**Ca3AsPO8 (R3m): the strain along [1-100] under uniaxial stress that gives the wanted band gap**

For Ca3AsPO8 (R3m), the strain along [1-100] under uniaxial stress giving a band gap of 4.324 eV (within 0.005 eV) is determined by a series of PBE runs in CP2K 2026.2. Structures relaxed previously with PBEsol were used for these calculations. Calculations are available for -2.4, -1.2, 0, +1.2 and +2.4 % only.

The first calculation, at 0 %, results in 4.295 eV. This is too low, and the direction of the required change is not known from one run, so a second run is made at +2.4 %. It gives 4.175 eV. Since the last step was in the wrong direction, the next run is made at -2.4 %, on the other side. This yields 4.321 eV. With this, the tolerance is satisfied. In total, three runs were made.

The complete sequence of runs is given in the table below.

```
strain (%)  band gap (eV)
0                   4.295
2.4                 4.175
-2.4                4.321
```